Calculations with Quantum ESPRESSO at the PBEsol level were used to find the biaxial strain in the (001) plane for which the elastic constant C13 of SiO2 (I-42d) lies within 0.40 GPa of 10.57 GPa. I could run the calculations only at the following settings: -3, -1.5, 0, +1.5 and +3 %.

I began at 0 %, which gave 14.09 GPa. Too high a value and no indication of direction led to a second run, at -1.5 %, which yielded 16.75 GPa.

According to a linear estimate, the target lies at about +2.0 %. The run at +1.5 %, as close to this as the settings allow, gave 12.10 GPa. From a straight line through the previous two runs, I estimated about +2.5 %. The nearest setting available was +3 %, where the value came out as 10.81 GPa. With this value inside the tolerance, I ended the search, having made four runs.

I list the runs here in the order in which they were performed.

| strain (%) | C13 (GPa) |
|---|---|
| 0 | 14.09 |
| -1.5 | 16.75 |
| 1.5 | 12.10 |
| 3 | 10.81 |